## Setting biaxial strain in the (001) plane to reach a chosen band gap in PdH12C12N2Cl4 (P-1)

This brief records a search for the biaxial strain in the (001) plane that brings the band gap of PdH12C12N2Cl4 (P-1) to 1.007 eV, to within 0.005 eV, using LDA as implemented in SIESTA 5.4.2. The structures used here are those obtained from an earlier relaxation with HSE06+D3. The runs were restricted to -1, -0.5, 0, +0.5 and +1 %, and no other settings can be evaluated.

Starting at 0 %, the value obtained is 1.062 eV.

The value exceeds the target, and one run alone does not indicate the direction of change. A second run at +0.5 % yields 1.021 eV.

Because the previous step fell short, the search proceeds further, to +1 %. The value obtained is 1.004 eV.

The target is thereby reached within the tolerance, which ends the search after a total of three runs.